Among 11 sheets that contain hafnium, the one with an ionisation energy of 6.30 eV is to be found, to within 0.04 eV. The candidates are calculated one at a time in VASP with r2SCAN+rVV10. The crystal structures used here had been relaxed beforehand with a different method, PBE+D3(BJ). The table below gives the band gap for each candidate, as obtained in earlier calculations.

```
candidate          form  band gap (eV)
ZrHfSe4    single layer           0.71
HfSe2          3 layers           0.70
HfSeS          3 layers           0.89
Hf2SnS6        2 layers           1.33
Zr2HfSe6       2 layers           0.60
Hf2SeS3    single layer           1.16
ZrHf4S10       2 layers           1.41
Hf3TeS5    single layer           0.17
HfSn2Se6       2 layers           0.55
HfNCl      single layer           2.59
HfSn3Se8       3 layers           0.53
```

Earlier results for sheets that contain hafnium show that those with a larger band gap mostly have a higher ionisation energy. This is used to guide the choice of the next candidate.

The search is started with HfSe2. Its ionisation energy comes out as 5.79 eV.

The result lies below the target. For this reason Hf2SnS6 is taken next, as its band gap is larger (1.33 eV). A value of 6.86 eV is obtained.

By a linear estimate through the last two points, a band gap of about 1.00 eV would be needed. Of the candidates not yet calculated, HfSeS comes nearest, at 0.89 eV, and its result is 6.03 eV.

The next candidate is chosen with a straight line through the last two results, which meets the target at a band gap of about 1.03 eV. This is closest to Hf2SeS3 (1.16 eV), which gives 6.27 eV.

The crystal that was sought has thus been found.